At which biaxial strain in the (001) plane does the in-plane stress of Cs2AlGaS4 (C2) reach 0.27 GPa, within 0.07 GPa? This is answered here by calculations with MS2 in GPAW 26.7.0. The runs were limited to -2.4, -1.2, +1.2 and +2.4 %, and any answer has to be chosen from among these settings.

Run one is made at -1.2 %. It gives -0.38 GPa.
The value so far is too low. Since more stretching needs more tensile stress, the next setting to try is +2.4 %, which gives 0.58 GPa.
From the last two runs, a linear estimate places the target at roughly +1.2 %. The next run is at +1.2 %, the closest available setting, and yields 0.32 GPa.
Since this lies within the tolerance, the search is finished.

The following table gathers the runs from the text above, kept in the order in which they were done.

```
strain (%)  in-plane stress (GPa)
-1.2                        -0.38
2.4                          0.58
1.2                          0.32
```